### The biaxial strain in the (001) plane that gives Cu2Ag3Au3 (P-4m2) a chosen in-plane stress

The search varies the biaxial strain in the (001) plane until the in-plane stress of Cu2Ag3Au3 (P-4m2) matches -4.073 GPa within 0.300 GPa, using PBE in VASP 6.6.1. Runs are possible at -3, -1.5, +1.5 and +3 % only.

The first run, at +3 %, gives 1.940 GPa. So far the result is too high, and more stretching needs more tensile stress. The next run therefore uses -1.5 % and yields -1.887 GPa. A straight line through the last two runs reaches the target at about -4.1 %. The nearest available setting is -3 %, and it gives -3.970 GPa. This meets the target of -4.073 GPa within the tolerance, so no further run follows.